## Finding the share of As replaced by P at which ThAsTe (P4/nmm) reaches a target lattice parameter a

In this protocol the share of As replaced by P is varied until the lattice parameter a of ThAsTe (P4/nmm), calculated with r2SCAN in the unnamed code, matches 4.3301 Å within 0.0030 Å. Only the settings 0, 25, 50, 75 and 100 % are admissible in the runs, which means that the search proceeds over these values alone.

The search opens with a run at 75 %, which gives 4.2942 Å.

This value is too low, and since a single run does not show which way to go, a second run is made at 50 %. It gives 4.3026 Å.

Moving on in the same direction, as the last step did not go far enough, we calculate at 0 % and obtain 4.3291 Å.

With this value inside the tolerance, the search is complete after three runs.

The complete sequence of runs, from the first to the last, is given in the following table.

| share replaced (%) | a (Å) |
|---|---|
| 75 | 4.2942 |
| 50 | 4.3026 |
| 0 | 4.3291 |